Among 10 films with (100) faces, I look for an ionisation energy of 4.799 eV within 0.060 eV. Each candidate is calculated in turn with PBE in VASP 6.6.1. I start from the mean nearest-neighbour distance values of the candidates, known from earlier calculations and collected in the following table.

```
candidate	crystal structure	film	mean nearest-neighbour distance (Å)
CoMoSi(100)	Pnma	6.0 Å	2.35
Na2PdAs2(100)	Cmcm	12.0 Å	2.68
Pb5Te4Se(100)	C2/m	13.2 Å	3.04
CuSbS2(100)	Pnma	9.2 Å	2.36
ZnCd2Te3(100)	I-4m2	4.6 Å	2.70
Al4GaP5(100)	I-4m2	3.9 Å	2.30
AlIn2As3(100)	I-4m2	6.4 Å	2.58
LaLuS3(100)	P2_1/m	6.9 Å	2.64
Al3InO6(100)	–	12 Å, In at the surface	1.82
Sr2ZrSnO6(100)	I4/m	5.8 Å	2.10
```

For films with (100) faces, earlier results indicate that the ionisation energy is mostly lower where the mean nearest-neighbour distance is larger. This guides my choice. I begin with AlIn2As3(100) and find an ionisation energy of 4.981 eV. The result exceeds the target. I therefore choose LaLuS3(100), whose mean nearest-neighbour distance is larger at 2.64 Å, and obtain 5.436 eV. Contrary to the rule of thumb, LaLuS3(100) lies further from the target, which shows that the mean nearest-neighbour distance alone does not decide the outcome. Since the value is too high, the next candidate should have a larger mean nearest-neighbour distance. I take Pb5Te4Se(100) (3.04 Å), which yields 4.800 eV. I therefore take this crystal as the one I was looking for, since its result meets the target within the tolerance. In total I made three runs.